### Searching crystals of space group R-3m for a given volume per atom

Which of these 12 crystals of space group R-3m has a volume per atom of 32.2 Å³, within 0.7 Å³? The volume per atom is calculated with PET-OMAD-S in UPET, one candidate at a time.

The table below gives the known mean atomic mass for each candidate.

<table>
<tr><th>candidate</th><th>mean atomic mass (u)</th></tr>
<tr><td>YNb</td><td>91</td></tr>
<tr><td>RbLuS2</td><td>81</td></tr>
<tr><td>In6As</td><td>109</td></tr>
<tr><td>CuInS2</td><td>61</td></tr>
<tr><td>Ti3Ni</td><td>51</td></tr>
<tr><td>ZrNb</td><td>92</td></tr>
<tr><td>BeB12C2</td><td>11</td></tr>
<tr><td>MgTe2</td><td>93</td></tr>
<tr><td>AlGa</td><td>48</td></tr>
<tr><td>AlAg</td><td>67</td></tr>
<tr><td>LiSbTe2</td><td>96</td></tr>
<tr><td>RbKH2</td><td>32</td></tr>
</table>

Among crystals of space group R-3m, a higher mean atomic mass has mostly gone with a larger volume per atom in earlier results. That is a useful guide for picking the next candidate. The first crystal calculated is RbLuS2. Its volume per atom is 25.4 Å³. Since the result is below the target, a crystal with a higher mean atomic mass comes next. In6As, at 109 u, gives 32.7 Å³. This crystal is within the tolerance, and the search is complete.